We calculate the maximum zone-centre phonon frequency without LO shift of 11 crystals of four elements one by one with PBEsol in the unnamed code until one reaches 770 cm⁻¹ within 20 cm⁻¹. For each candidate, the mean nearest-neighbour distance is already known from earlier calculations:

| candidate | mean nearest-neighbour distance (Å) |
|---|---|
| Ta2NbVO10 (Pmm2) | 1.87 |
| Sr2VReS6 (Fm-3m) | 2.51 |
| BaSrTi2O6 (R3m) | 2.06 |
| GaInSbN (R3m) | 2.18 |
| LaNbPb2O6 (Fm-3m) | 2.22 |
| BaSrZr2O6 (Imm2) | 2.19 |
| Cd2GeSnAs4 (I-4) | 2.52 |
| Ba2TaFeO6 (Fm-3m) | 2.17 |
| SiGe3Sn2N8 (Cm) | 1.95 |
| Ni2Pt2SiGe (P4mm) | 2.34 |
| GaIn2As2P (Cm) | 2.46 |

Earlier results establish a rule that holds for crystals of four elements: as the mean nearest-neighbour distance rises, the maximum zone-centre phonon frequency without LO shift mostly falls. This rule steers the search. The search starts at Ni2Pt2SiGe, whose maximum zone-centre phonon frequency without LO shift is 434 cm⁻¹. This is too low, so we turn to a crystal with a smaller mean nearest-neighbour distance: BaSrTi2O6, with 2.06 Å, which gives 796 cm⁻¹. The result is too high. A larger mean nearest-neighbour distance points to GaInSbN, with 2.18 Å, and the calculation gives 539 cm⁻¹. We continue with Ba2TaFeO6, whose mean nearest-neighbour distance is smaller at 2.17 Å, because the last result is too low. This yields 777 cm⁻¹. With this value within the tolerance, the search has found its crystal after four runs.